### A survey of crystals of space group R-3m for a target density

Which of 8 crystals of space group R-3m attains a density of 5.90 g/cm³, within a tolerance of 0.40 g/cm³? Candidates are calculated in turn, at the revPBE level in VASP.

Each candidate's mean atomic mass is known from the outset and appears in the table that follows.

```
candidate,mean atomic mass (u)
PdPt,151
BiTe,168
Bi,209
B,11
CuAu,130
Te,128
CsSe2N,76
Sb,122
```

Among crystals of space group R-3m, a higher mean atomic mass has generally gone together with a higher density in earlier results. The search makes use of this.

The calculation for BiTe, the first candidate, yields 8.08 g/cm³.

To lower the result, a candidate with a lower mean atomic mass is needed, and Te (128 u) is calculated next, giving 6.33 g/cm³.

A linear estimate places the target at a mean atomic mass of about 118 u, and the remaining candidate nearest to it is Sb, whose mean atomic mass is 122 u. Its result is 6.16 g/cm³.

The result agrees with the target of 5.90 g/cm³ to within the tolerance, so this crystal is the one required.